We looked for the biaxial strain in the (001) plane at which the density of WO3 (ReO3 type) comes to 6.87 g/cm³, allowing a tolerance of 0.02 g/cm³. Each run used PBEsol in GPAW. Bear in mind that we can only look at 0, +1, +2 and +3 %, since those are the settings for which runs can be done here.

A first calculation at +3 % yields 6.63 g/cm³.

The value so far is too low. Since stretching a crystal usually lowers its density, the next setting to try is +1 %, which gives 6.88 g/cm³. With 6.88 g/cm³ at +1 %, the target of 6.87 g/cm³ is met. In total the search used two runs.